# Selecting a crystal by minimum direct gap from crystals of four elements

The question here is which of 11 crystals of four elements has a minimum direct gap of 4.86 eV, within 0.10 eV. I calculated the minimum direct gap for one candidate at a time with evGW@r2SCAN in VASP 6.6.1. I took the structures from an earlier relaxation with HSE06. The candidates and their known mean atomic masses are as follows.

\begin{tabular}{lr}
\hline
candidate & mean atomic mass (u) \\
\hline
Cd4SiSnO8 (P2/m) & 51.74 \\
LaAlAu2O4 (C2/m) & 77.98 \\
HfCd4SiO8 (P2/m) & 56.01 \\
Cd2Ge2AsP3 (C2) & 67.24 \\
ZnSnAsP (I2\_12\_12\_1) & 72.50 \\
Li8ZrSnO8 (Amm2) & 21.86 \\
LaY2Al3O9 (Cm) & 36.11 \\
Li8SnPbO8 (Amm2) & 28.30 \\
LaAlAg2O4 (C2/m) & 55.70 \\
ScAlGa2O6 (C2/m) & 30.74 \\
ScAlIn2O6 (C2/m) & 39.76 \\
\hline
\end{tabular}

Earlier results for crystals of four elements show that those with a higher mean atomic mass mostly have a smaller minimum direct gap, and I used this to guide the choice.

1. A first calculation for HfCd4SiO8 gave 3.02 eV.
2. As the result was below the target, the next candidate needed a lower mean atomic mass. LaY2Al3O9, with 36.11 u, gave 4.81 eV.

This crystal is the one that was sought, and the search ended after two runs.